Finding the right pressure for a chosen lattice parameter a in BaSrZr2O6 (P4/mmm)

The goal is a lattice parameter a of 4.1376 Å for BaSrZr2O6 (P4/mmm), give or take 0.0080 Å. The question is what pressure gets there. We use MACE-MPA-0+D3(BJ) calculations in MACE to find out. Runs were possible at a fixed set of settings only. These were 0, 3, 6 and 12 GPa.

At 0 GPa, the calculation gives 4.2031 Å.

The current value is too high. Here the physics helps, since pressure usually shortens the lattice parameters. The next setting is therefore 6 GPa. It gives 4.1545 Å.

The value moved toward the target but stopped short. The next run, at 12 GPa, gives 4.1120 Å.

So the search stops here. The results for 6 GPa and 12 GPa, which are neighbours, enclose 4.1376 Å. Still, neither is within the tolerance. The closer result belongs to 6 GPa: 4.1545 Å. A straight line between the two would meet the target at about 8.4 GPa.